Runs with HSE06@PBE in GPAW 26.7.0 determine at which biaxial strain in its plane the minimum direct gap of Ga2SeS (single layer) comes to 2.918 eV, within 0.050 eV. Structural relaxation preceded these calculations and was done with PBEsol. Runs can be made at 0, +1.5, +3 and +4.5 % and at no other settings.

We start at 0 % and obtain 3.299 eV. With the value of the first run too high at the extreme setting, the search can proceed in one direction only. It continues with +3 %, giving 2.595 eV. A straight line through the last two runs reaches the target at about +1.6 %. The nearest available setting, +1.5 %, gives 2.946 eV. The result is within tolerance, which ends the search after three runs.